Finding the thickness of a film with (110) faces that gives InN (zinc blende) a chosen minimum direct gap

Calculations with LDA in Quantum ESPRESSO seek the thickness of a film with (110) faces at which the minimum direct gap of InN (zinc blende) equals 0.759 eV, within 0.040 eV. All structures were first relaxed with PBE. The values were then calculated on these structures. The possible settings are 3.6, 5.4, 7.1 and 8.9 Å. Values between them were not calculated.

The first run, at 8.9 Å, gives 0.449 eV.

A result that is too low at an extreme setting leaves settings on one side only. The search therefore continued with 7.1 Å. This run gave 0.648 eV.

The last run came closer without reaching the target. The search continues to 5.4 Å. This yields 0.745 eV.

The value is within the tolerance of the target, so the search stopped.